## What strain along [0001] under uniaxial stress brings Zr (hcp) to the wanted volume per atom

Problem: find the strain along [0001] under uniaxial stress for which the volume per atom of Zr (hcp) is 23.239 Å³, within 0.006 Å³. Method: calculations with PBE, carried out in GPAW. We are restricted to runs at -0.5, 0, +0.5 and +1 %.

The first run, at +1 %, gives 23.355 Å³.

It is known that stretching a crystal usually gives it more volume. Since the value so far is too high, this points the search toward 0 %, and that setting gives 23.276 Å³.

The linear estimate from the last two runs is about −0.47 %. The closest setting we can use is −0.5 %, and there the result is 23.236 Å³.

No more runs are needed, since this result is within the tolerance of the target.

Here are all the runs in the sequence in which they were done.

```json
[
  {"strain (%)": 1, "volume per atom (Å³)": 23.355},
  {"strain (%)": 0, "volume per atom (Å³)": 23.276},
  {"strain (%)": -0.5, "volume per atom (Å³)": 23.236}
]
```